The task is to find, among 10 crystals with the rock-salt structure, a crystal whose longitudinal speed of sound is 2.71 km/s, within 0.10 km/s. Each candidate is calculated in turn with PBE as implemented in VASP 6.6.1. For each candidate, the volume per atom from earlier calculations is given in the table below.

| candidate | volume per atom (Å³) |
|---|---|
| ErS | 21.594 |
| NdS | 24.169 |
| NaH | 14.079 |
| GaN | 9.754 |
| GaAs | 19.625 |
| SrSe | 31.273 |
| NaI | 34.817 |
| GaP | 17.197 |
| YN | 14.744 |
| CrTe | 23.417 |

Earlier results for crystals with the rock-salt structure show that those with a larger volume per atom mostly have a lower longitudinal speed of sound. This tendency guides the choice among the candidates. The first candidate is SrSe, with a longitudinal speed of sound of 4.19 km/s. This is too high, so a crystal with a larger volume per atom comes next: NaI, whose volume per atom is 34.817 Å³. It gives 2.74 km/s. This value agrees with the target of 2.71 km/s within the tolerance, so this crystal is the one looked for.